Here we search 11 crystals that contain magnesium for one whose maximum zone-centre phonon frequency without LO shift comes to 787.6 cm⁻¹ within 20.0 cm⁻¹. Calculations with r2SCAN+rVV10 in the unnamed plane-wave code are run for one candidate at a time. We begin with what earlier calculations tell us: the volume per atom of every candidate, shown in the table below.

| candidate | structure | volume per atom (Å³) |
|---|---|---|
| MgZnO2 | P3m1 | 11.720 |
| MgSn3O4 | Cm | 15.854 |
| MgBe3O4 | I-42m | 7.889 |
| Mg2Bi2Te5 | P-3m1 | 34.630 |
| MgHf2ZnO6 | R3 | 11.396 |
| LiMg2P2 | I4/mmm | 19.648 |
| Mg2ZrTiO6 | P4/mmm | 12.260 |
| MgZrGe2O5 | P3m1 | 15.102 |
| MgTiO3 | R3c | 10.116 |
| MgPb3O4 | P4/mmm | 16.849 |
| MgSiO3 | R3c | 8.319 |

Our choice was guided by earlier results for crystals that contain magnesium, which show that those with a larger volume per atom mostly have a lower maximum zone-centre phonon frequency without LO shift.

Our first choice is MgSiO3, with a calculated maximum zone-centre phonon frequency without LO shift of 863.9 cm⁻¹. We need to bring the value down, so the next crystal should have a larger volume per atom. We pick MgHf2ZnO6 (11.396 Å³) and get 677.3 cm⁻¹. A linear estimate from the last two results points to a volume per atom of roughly 9.577 Å³. Among the crystals not yet calculated, MgTiO3 is nearest at 10.116 Å³, and we obtain 800.5 cm⁻¹. This crystal fulfils the target of 787.6 cm⁻¹. It is the one we were looking for, found after three runs.